# Finding the share of Zr replaced by Hf that gives ZrN (rock salt) a chosen mean nearest-neighbour distance

At what share of Zr replaced by Hf does the mean nearest-neighbour distance of ZrN (rock salt) come to 2.282 Å, within 0.002 Å? I answered this with revTPSS calculations in VASP. The calculations were limited to the settings 0, 25, 50, 75 and 100 %. Any answer therefore refers to one of these values rather than to a point in between.

Starting at 50 % gives a value of 2.274 Å. The value is below the target, but with only one result the direction is unclear, so I tried 100 % next, which gives 2.256 Å. The last two runs, joined by a straight line, point to about 28 %. At 25 %, the closest setting to that, the value is 2.283 Å. The run at 25 % gives 2.283 Å, close enough to 2.282 Å, and the search stopped here after three runs.